### Setting the transverse speed of sound of PbTe (rock salt) by share of Pb replaced by Sn

Target: a transverse speed of sound of 1.97 km/s for PbTe (rock salt), within 0.02 km/s. Setting: share of Pb replaced by Sn. Method: PBEsol in VASP. For this, the options are 0, 25, 50, 75 and 100 %, with nothing outside that list.

First up is 75 %, giving 2.06 km/s. Since the result is above the target and one run cannot show the way, the next run is at 50 %. It comes out at 1.97 km/s. This result is within tolerance, and the search is done.